This section describes how I searched for the strain along [010] under uniaxial stress at which the volume per atom of GeSn3O8 (C2/m) equals 11.28 Å³ within 0.01 Å³, with calculations at the rigid-ion Morse level in LAMMPS 22 Jul 2025. Only -2.4, -1.6, -0.8 and 0 % can be used as settings.

I started at -2.4 %, which gives 11.15 Å³. I found the value to be too low. As stretching a crystal usually gives it more volume, the next setting to try was -0.8 %, and it gave 11.24 Å³. A linear estimate from the last two points gives about -0.09 %, so I chose the nearest available setting, 0 %. This yields 11.28 Å³. The value is within the tolerance, so the search was complete after three runs.